Searching among crystals of space group P2/m for a target volume per atom

Using PBE+D3(BJ) in VASP 6.6.1, we compute the volume per atom of 12 crystals of space group P2/m one by one until a candidate reaches 21.49 Å³ within 0.40 Å³.

All candidates come with a known mean atomic mass, given in the following table.

| candidate | mean atomic mass (u) |
|---|---|
| GeSn3S8 | 57.10 |
| TiSnSe4 | 80.41 |
| Bi8TeSe5 | 156.74 |
| CaCdCl4 | 49.05 |
| ZrTiSn2Te8 | 116.44 |
| Al4Te3Se3 | 72.76 |
| SnSeS | 76.58 |
| ZrHfTa2S8 | 74.01 |
| HfTaSn2S8 | 71.11 |
| PdPtS4 | 71.62 |
| Sn2Se3S | 84.40 |
| ScAgI4 | 110.07 |

The choice follows a trend from earlier results: among crystals of space group P2/m, a higher mean atomic mass mostly comes with a larger volume per atom. Our first calculation, for ZrTiSn2Te8, gives 29.55 Å³. The result lies above the target, which points to HfTaSn2S8 with its lower mean atomic mass of 71.11 u. It yields 21.84 Å³. This crystal is therefore the one we look for, and the search ends.